The aim of this search is to find the strain along [0001] under uniaxial stress at which the volume per atom of Al3AsP2 (P3m1) reaches 20.650 Å³, within 0.010 Å³. The question is answered with PET-OMAD-S+D3(BJ) calculations in UPET. The calculations are possible at the settings -1, -0.5, 0, +0.5 and +1 % and at no others.

The first calculation, at 0 %, gives 20.701 Å³. Stretching a crystal usually gives it more volume, as is known from physics. With the current value too high, this fixes the side on which the next setting lies, and -1 % was therefore run. Its result was 20.592 Å³. By a linear estimate from the two most recent runs, the target lies at about -0.47 %. The calculation at the nearest available setting, -0.5 %, gives 20.649 Å³. The value now agrees with the target of 20.650 Å³ within the tolerance, and the search is complete after three runs.